Locating a wanted band gap among crystals that contain gallium

Calculations with G0W0@PBE in VASP are used to search 13 crystals that contain gallium for one whose band gap comes to 3.103 eV, allowing a deviation of 0.200 eV, with one candidate calculated at a time. The crystal structures used in these calculations had previously been relaxed with PBEsol. The search can draw on the mean atomic mass, known for every candidate and set out in the table below.

\begin{tabular}{lrr}
\hline
candidate & structure & mean atomic mass (u) \\
\hline
Cs2LiGaH4F2 & C2/m & 38.5 \\
Ga3InP4 & P-43m & 56.0 \\
GaInB2N4 & Cm & 32.8 \\
ScGaO3 & R3c & 32.5 \\
LiGaS2 & R3m & 35.2 \\
Al2Ga2SbAs3 & C2 & 67.5 \\
Sc5GaN6 & P-6m2 & 31.5 \\
SrLaGaO4 & I4mm & 51.5 \\
YGa2InN4 & P3m1 & 49.9 \\
GaAlP2 & P3m1 & 39.7 \\
Al3GaAs2P2 & Pm & 45.3 \\
GaAl3N4 & Pm & 25.8 \\
Ga2InN3 & P3m1 & 49.4 \\
\hline
\end{tabular}

Among crystals that contain gallium, a higher mean atomic mass has mostly gone together with a smaller band gap in earlier results, which provides a guide for the search.

Starting with Ga2InN3, the calculation gives a band gap of 1.134 eV.

Because the value is below the target, LiGaS2 is tried next, since its mean atomic mass of 35.2 u is lower. It returns 2.141 eV.

With the value too low, the next choice is GaAl3N4, which has a lower mean atomic mass of 25.8 u and gives 5.031 eV.

A linear estimate based on the last two results suggests a mean atomic mass of about 32.1 u. Of the remaining crystals, ScGaO3 (32.5 u) lies nearest to this, and its result is 5.629 eV.

The result for ScGaO3 moved away from the target, contrary to the rule of thumb, which shows that the mean atomic mass is not all that counts. The search nevertheless continues. With the value too high, the next choice is GaInB2N4, which has a higher mean atomic mass of 32.8 u and gives 3.073 eV.

It follows that this is the crystal being looked for, found after five runs.